Goal: the biaxial strain in the (001) plane at which the phonon-limited hole mobility at 300 K in the strained plane of GaInP2 (P-4m2) reaches 128.84 cm²/(V s), within 4.00 cm²/(V s). Calculations with PBEsol in Quantum ESPRESSO answer this. The mobility also draws on other calculations: HSE06 bands from VASP, and GGA electron–phonon couplings from Quantum ESPRESSO. At present, runs can be done only at -1.5, 0, +1.5 and +3 %.

Starting at 0 % gives 257.58 cm²/(V s). This is too high, and one run does not show which way to go, so a second run follows at +1.5 %. It gives 141.18 cm²/(V s). Right direction, too short a step. We continue to +3 % and get 130.28 cm²/(V s). This is within tolerance of the target, so the search ends.